# Search for a target band gap among crystals that contain selenium

Which of 13 crystals that contain selenium has a band gap of 2.70 eV, within 0.09 eV? To answer this, the band gap is calculated for one candidate at a time with G0W0@PBEsol in VASP 6.6.1. The geometries come from an earlier relaxation with PBEsol.

Known values of the mean atomic mass for all candidates appear in the table below.

```
candidate  structure  mean atomic mass (u)
Mg2SeS         P-4m2                 39.91
Zn3CdSe4        P3m1                 78.05
Rb2TeSe4        C2/m                 87.77
SrMgSe2       P4/mmm                 67.47
RbAuSe          Cmcm                120.47
RuSe2           Pnnm                 86.34
GaTlTeSe        Fmmm                120.17
SiSe2         P3_121                 62.01
YTlSe2          R-3m                112.81
BaTiSe3         P3m1                 84.42
VCu3Se2S2       Cmm2                 57.96
ScTlSeS         P2/m                 90.09
Tl3AsSe3         R3m                132.14
```

For crystals that contain selenium, earlier results indicate that the band gap is mostly smaller where the mean atomic mass is higher. This trend guides the choice.

As a starting point, Zn3CdSe4 is calculated, giving a band gap of 1.72 eV.

Too low a result leads to VCu3Se2S2, a candidate with a lower mean atomic mass (57.96 u). The calculation gives 1.88 eV.

Since the result falls short of the target, the next candidate is Mg2SeS, with a lower mean atomic mass of 39.91 u. Its result is 4.23 eV.

The search ended without a match. Based on the results gathered and the rule that guided the search, the wanted crystal was expected to have a mean atomic mass between 39.91 u and 57.96 u, yet none of the untried candidates fell within that range. The closest result was that of VCu3Se2S2, at 1.88 eV.